Calculations with LDA+U in SIESTA are used to identify which of 10 crystals that contain oxygen reaches a minimum direct gap of 6.32 eV, within 0.20 eV, by taking the candidates one at a time. The structures used here were not relaxed with the same method but had been relaxed beforehand with PBEsol. For each candidate, the mean atomic mass is known in advance, as shown in the following table.

| candidate | structure | mean atomic mass (u) |
|---|---|---|
| SnO2 | P3_221 | 50.2 |
| TiSnPb2O6 | P4/mmm | 67.7 |
| Li2TaNbO6 | R-3 | 38.4 |
| HfSi2GeO8 | I-4m2 | 36.3 |
| MgSO4 | Cmcm | 20.1 |
| YVO4 | I4_1/amd | 34.0 |
| ZnSiO3 | R32 | 28.3 |
| GeO2 | P3_221 | 34.9 |
| SiC2O6 | C222 | 16.5 |
| HfTiSi2O8 | I-4m2 | 34.2 |

Among crystals that contain oxygen, a higher mean atomic mass has mostly gone together with a smaller minimum direct gap in earlier results, and the search uses this to decide which candidate to try.

Taking Li2TaNbO6 first, we obtain 2.91 eV. Because the last value is too low, the next candidate should have a lower mean atomic mass. MgSO4, at 20.1 u, is chosen and yields 5.59 eV. Since the value lies below the target, we turn to a crystal with a lower mean atomic mass, namely SiC2O6 with 16.5 u, and obtain 6.37 eV. This is within the tolerance around the target of 6.32 eV, so the crystal sought has been found.